## A crystal with a set minimum direct gap, chosen from crystals that contain aluminium

Which of 13 crystals that contain aluminium has a minimum direct gap of 6.2 eV, within 0.2 eV? The minimum direct gap is calculated with r2SCAN+D3(BJ)-ATM in the unnamed code, one candidate at a time. The following table lists the candidates and their mean atomic masses, which are already known.

```json
[
  {"candidate": "Ba2NbAlO6", "structure": "P4/mmm", "mean atomic mass (u)": 49},
  {"candidate": "GaAlSb2", "structure": "P3m1", "mean atomic mass (u)": 85},
  {"candidate": "Al2GaIn2P5", "structure": "R3m", "mean atomic mass (u)": 51},
  {"candidate": "K2Al2Sb2O7", "structure": "P-3m1", "mean atomic mass (u)": 38},
  {"candidate": "AlCuSe2", "structure": "I-42d", "mean atomic mass (u)": 62},
  {"candidate": "AlCl3", "structure": "C2/m", "mean atomic mass (u)": 33},
  {"candidate": "Sr2NbAlO6", "structure": "Fm-3m", "mean atomic mass (u)": 39},
  {"candidate": "ZnAlInO4", "structure": "R3m", "mean atomic mass (u)": 39},
  {"candidate": "LaLuAl2O6", "structure": "P4/mmm", "mean atomic mass (u)": 46},
  {"candidate": "Al5SbAs4", "structure": "Imm2", "mean atomic mass (u)": 56},
  {"candidate": "AlGaCu2O4", "structure": "P-3m1", "mean atomic mass (u)": 36},
  {"candidate": "TaAlO4", "structure": "C2/m", "mean atomic mass (u)": 45},
  {"candidate": "Al2O3", "structure": "Pna2_1", "mean atomic mass (u)": 20}
]
```

Since earlier results for crystals that contain aluminium show that those with a higher mean atomic mass mostly have a smaller minimum direct gap, the mean atomic mass of each candidate offered a guide to where its minimum direct gap would lie.

Starting with Al5SbAs4, the calculation gives 1.2 eV.

The result is too low. Turning to a lower mean atomic mass, the next candidate is Al2O3 (20 u), which gives 6.1 eV.

The search ends here, as this crystal is the one that was looked for.